The minimum direct gap of SnSe2 (CdI2 type) as a function of number of layers

For SnSe2 (CdI2 type), we need the number of layers at which its minimum direct gap comes to 1.13 eV within 0.01 eV. We find it with r2SCAN+rVV10 runs in VASP. Structural relaxation was done separately, with PBE+D3(BJ). Runs can only be done at 1, 2, 3 and 4 layers.

First, at 1 layer: 1.39 eV. Starting from an extreme setting left just one direction open once the first value proved too high. Next in line is 2 layers, which yields 1.20 eV. Still short of the target, though in the right direction, we continue to 3 layers and get 1.19 eV. The direction was right, so we push on to 4 layers, which gives 1.14 eV. The target of 1.13 eV is thus met within the tolerance after four runs.